Which biaxial strain in the (001) plane gives GaInAs2 (P-4m2) a maximum zone-centre phonon frequency without LO shift of 249.06 cm⁻¹, to within 0.50 cm⁻¹? We find out by calculating with LDA in CP2K. We can only run calculations at -1, -0.5, 0, +0.5 and +1 %, so those are the settings we have to work with.

The first run, at −0.5 %, gives 246.89 cm⁻¹. We're below the target, but with a single run we can't tell which direction helps. So we run at 0 % and get 244.53 cm⁻¹. We take a linear estimate through the last two runs: about −0.96 %. The nearest available setting, −1 %, gives 249.14 cm⁻¹. This one lands close enough to 249.06 cm⁻¹, inside the tolerance, and the search ends.